You wanted to know what pressure brings the mean nearest-neighbour distance of V2Sb2P3Cl3 (Pmm2) to 2.3659 Å, give or take 0.0010 Å. I ran PBEsol calculations in VASP 6.6.1 to find out. The calculations can only be run at 0, 0.5, 1, 1.5 and 2 GPa.

A first calculation at 0 GPa came out at 2.3774 Å. So far the value had come out too high. As pressure usually brings the atoms closer together, the sensible next step was 0.5 GPa, and that run gave 2.3735 Å. A linear estimate from the last two points puts the target at roughly 1.47 GPa, so the next run was at 1.5 GPa, the closest available setting, giving 2.3640 Å. As the target is bracketed by the runs at 0.5 GPa and 1.5 GPa, I chose a point in between, 1 GPa, which gave 2.3690 Å. So the search ends without a match. The target, 2.3659 Å, falls between the results for the neighbouring settings 1 GPa and 1.5 GPa, and neither is within the tolerance. The closest result is 2.3640 Å, for 1.5 GPa. On a straight line between the two, the target would be met at about 1.31 GPa.

In case it's useful, here is the full set of runs, in the order they were done.

| pressure (GPa) | mean nearest-neighbour distance (Å) |
|---|---|
| 0 | 2.3774 |
| 0.5 | 2.3735 |
| 1.5 | 2.3640 |
| 1 | 2.3690 |